Target: elastic constant C12 of 87.0 GPa ± 5.0 GPa among 8 crystals of space group P3m1 that contain carbon. Candidates are calculated one by one with MACE-MPA-0 in MACE. The table lists the formation energy of each candidate, taken from earlier calculations.

```
candidate   formation energy (eV/atom)
HfTi3Al2C2                       -0.71
CdSiTeC                           0.59
Ti5NbC3N3                        -1.27
Ge7Sn2C3                          0.50
Ge3Pb2C                           0.55
CdGeCO                            0.28
ZrNbWC3                          -0.46
Si3C13                            0.29
```

For crystals of space group P3m1 that contain carbon, earlier results link formation energy and elastic constant C12: where the formation energy is higher, the elastic constant C12 is mostly lower. This sets the order of the search.

Starting with CdGeCO: 117.3 GPa.

Too high. Ge3Pb2C, whose formation energy is 0.55 eV/atom, is higher in formation energy and gives 32.9 GPa.

Linear estimate: target near formation energy 0.38 eV/atom. Si3C13, at 0.29 eV/atom, is closest among those left and gives 87.3 GPa.

This crystal is the one that was looked for, and the search ends.